Target: a longitudinal speed of sound of 19.262 km/s, within 0.400 km/s. Candidates: 10 elemental crystals. Each is calculated in turn with SCC-DFTB in DFTB+. The mean nearest-neighbour distance of each candidate is known from earlier calculations. The values are listed below.

| candidate | mean nearest-neighbour distance (Å) |
|---|---|
| Si (R-3) | 2.373 |
| Si (diamond) | 2.364 |
| C (R-3) | 1.501 |
| Si (P6_3/mmc) | 2.364 |
| Si (C2/m) | 2.353 |
| C (P4_32_12) | 1.570 |
| Si (Ia-3) | 2.339 |
| Si (Cmcm) | 2.351 |
| C (P6_3/mmc) | 1.539 |
| C (Ia-3) | 1.471 |

For elemental crystals, earlier results link the mean nearest-neighbour distance to the longitudinal speed of sound. A larger mean nearest-neighbour distance mostly means a lower longitudinal speed of sound. Candidates are chosen accordingly.

1. Si (Cmcm) is calculated first. It gives 8.444 km/s.
2. Since the value is too low, C (Ia-3) follows. Its mean nearest-neighbour distance of 1.471 Å is smaller. The calculation gives 19.299 km/s.

This crystal is the one sought. The search ends after two runs.